Search for the biaxial strain in its plane that gives Mo2Te3S (single layer) a target mean nearest-neighbour distance

At which biaxial strain in its plane does the mean nearest-neighbour distance of Mo2Te3S (single layer) come to 2.5402 Å, within 0.0020 Å? Calculations with LDA, run in the unnamed plane-wave code, are used to answer this. Runs are restricted to the settings 0, +1.2, +2.4 and +4.8 %.

The first run is made at 0 %. Result: 2.5326 Å.

The value so far is too low. Since stretching a crystal usually moves its atoms apart, +1.2 % was run next. It gave 2.5395 Å. The target is reached within the tolerance, and the search is stopped.